Our task is to find a crystal. It should have a shear modulus of 54.31 GPa, within 3.00 GPa. The candidates are 8 crystals of two elements, and we calculate them one by one with PET-OMat-S in UPET. The next table shows one known value per candidate. It is the volume per atom, taken from earlier calculations.

```
candidate	structure	volume per atom (Å³)
HfO2	P4_2/nmc	11.249
ScSb	P6_3/mmc	31.683
Sr4As3	I-43d	30.793
Y2O3	P-4m2	15.856
Ni3Ru	R-3m	11.712
CdS	P6_3mc	26.151
NiO	R-3m	9.431
CrW	Cmmm	14.101
```

Earlier work on crystals of two elements gives us a hint. If the volume per atom is larger, the shear modulus is mostly lower. We follow this hint when choosing. We start with ScSb. The calculation gives 11.72 GPa. The target is higher than this. We move to a crystal with a smaller volume per atom. That is CdS, at 26.151 Å³. The result is 18.01 GPa. The result is below what we want. We turn to Y2O3, which has a smaller volume per atom of 15.856 Å³. Its calculation gives 57.15 GPa. Here we have found the crystal we were looking for. No more candidates need checking.